Using the unnamed code with PBE0, we change the biaxial strain in the (0001) plane for GaInO3 (R3c) until its minimum direct gap lies within 0.01 eV of 4.25 eV. Structures were relaxed beforehand with PBEsol. Runs can be done only at -0.8, 0, +0.8 and +1.6 %.

A first calculation at 0 % yields 4.17 eV. That is too low, and one run does not show which way to go, so a second run follows at -0.8 %: 4.25 eV. That meets the target 4.25 eV within the tolerance. Search complete after two runs.